The task was to determine at which biaxial strain in the (0001) plane Zn3AlInO6 (R3m) has an in-plane stress of -2.3 GPa to within 0.5 GPa. I answered it with PBE runs in VASP. My runs are restricted to a fixed set of settings, namely -2, -1, +1 and +2 %.

Starting point: +1 %, result 2.4 GPa. The value so far is too high. Since more stretching needs more tensile stress, I moved to -2 %, which gave -5.3 GPa.

The linear estimate from the two latest runs is -0.8 %. Taking the nearest setting, -1 %, I obtained -2.6 GPa. The result lies within the tolerance of the target, so no further runs are needed.